# The pressure at which SiS2 (P2_1/c) attains a prescribed lattice parameter c

This search seeks the pressure for which the lattice parameter c of SiS2 (P2_1/c) equals 5.78 Å within 0.01 Å. All runs are r2SCAN+D3(BJ) calculations in the unnamed plane-wave code. Only the settings 0, 2, 4 and 8 GPa are available for calculation.

The first run, at 0 GPa, gives 5.84 Å. The last result was too high. The relevant physical fact is that pressure usually shortens the lattice parameters. Accordingly, 4 GPa was chosen next. This run gave 5.74 Å.

The last two runs, joined by a straight line, point to about 2.4 GPa. The closest available setting, 2 GPa, gives 5.78 Å. This is within the tolerance. The search is complete.

The table below lists all runs described above in the order in which they were made.

```
pressure (GPa)	c (Å)
0	5.84
4	5.74
2	5.78
```